The aim is to find the biaxial strain in the (0001) plane that brings the density of Zr2Ti2CN3 (R-3m) to 6.296 g/cm³ with a tolerance of 0.009 g/cm³. Calculations are carried out at the PBEsol level in VASP 6.6.1. The settings considered here are limited to -0.75, 0, +0.75 and +1.5 %.

An initial run at 0 % yields 6.418 g/cm³. The result to date is too high. It is established that stretching a crystal usually lowers its density, so the search continues with +0.75 %, for which a value of 6.357 g/cm³ is obtained. A straight line through the last two runs reaches the target at approximately +1.50 %. The nearest available setting, +1.5 %, gives 6.297 g/cm³. The target is reproduced within the tolerance, and the search terminates at this point.